### Screening films with (10-11) faces for a target density of states near the Fermi level

Sought is the one among 11 films with (10-11) faces whose density of states near the Fermi level equals 0.343 states/eV per atom within 0.040 states/eV per atom. Each candidate is calculated in turn with r2SCAN using the unnamed code. From earlier calculations, the mean nearest-neighbour distance of every candidate is already known, as listed below.

| candidate | crystal structure | film | mean nearest-neighbour distance (Å) |
|---|---|---|---|
| Mn2ZnO6(10-11) | P-31m | 11.9 Å | 1.800 |
| Ag2Pd7(10-11) | P-31m | 10.6 Å | 2.714 |
| Mo2O3(10-11) | R-3c | 9.7 Å | 1.994 |
| Ba2Sr7(10-11) | P-3m1 | 10.5 Å | 4.105 |
| Ni(10-11) | R-3m | 10.5 Å | 2.424 |
| Ta18Al19Si2(10-11) | – | 13 Å, Si at the surface | 2.624 |
| Zr3O2(10-11) | R-3c | 13.8 Å | 2.208 |
| Ta2N(10-11) | P-31m | 10.0 Å | 2.093 |
| Ta6Al7(10-11) | R-3m | 13.1 Å | 2.640 |
| Pt3Ru2(10-11) | R-3m | 9.4 Å | 2.628 |
| BaSi2(10-11) | P6/mmm | 14.5 Å | 2.705 |

Since earlier results for films with (10-11) faces show a higher density of states near the Fermi level mostly where the mean nearest-neighbour distance is larger, the candidates are chosen with this in mind.

Starting with Ta6Al7(10-11), the calculation gives 0.601 states/eV per atom. For Zr3O2(10-11), chosen for its smaller mean nearest-neighbour distance of 2.208 Å after a result that was too high, the calculation gives 0.442 states/eV per atom. The last two results, joined by a straight line, point to a mean nearest-neighbour distance of about 1.939 Å. Taking Mo2O3(10-11) (1.994 Å), the closest remaining, gives 0.331 states/eV per atom. This is the crystal that was looked for, and the search ends here.